Target for this series: a band gap of 4.047 eV for MgZnO2 (R-3m), within 0.020 eV, by adjusting the biaxial strain in the (0001) plane. Calculations are done with HSE06@PBE in GPAW 26.7.0. Structural relaxation was carried out separately, with PBE, before the present calculations. It should be recorded that runs were possible at -2, -1, 0, +1 and +2 % and at no other settings.

The series began at +1 %, with a result of 4.084 eV. The value exceeds the target, and one run alone does not indicate the direction. A second run at −1 % gave 4.245 eV. The result moved away from the target, so the setting was changed in the opposite direction, to +2 %. It gave 3.977 eV. The target of 4.047 eV is bracketed by the results for +1 % and +2 %, which are neighbours among the available settings. Both miss the tolerance, so no setting is accepted. The result for +1 % is the closest, at 4.084 eV. By linear interpolation the target would be reached at about +1.3 %.